Our question is this: which pressure brings the band gap of BAs (zinc blende) to 1.21 eV, to within 0.01 eV? To find out, we run calculations with GFN1-xTB in tblite. For this question, the runs are limited to 0, 2.5, 5 and 10 GPa. Other settings cannot be computed here.

We start at 0 GPa and get 1.25 eV. Here is what we know so far: the first run used the end of the range, and its value is too high. The remaining settings all lie on one side of it. Trying 5 GPa next, we get 1.18 eV. If we draw a straight line through the last two results, it hits the target at about 2.9 GPa. We run the nearest available setting, 2.5 GPa, and get 1.22 eV. This falls within the tolerance, so the search is finished.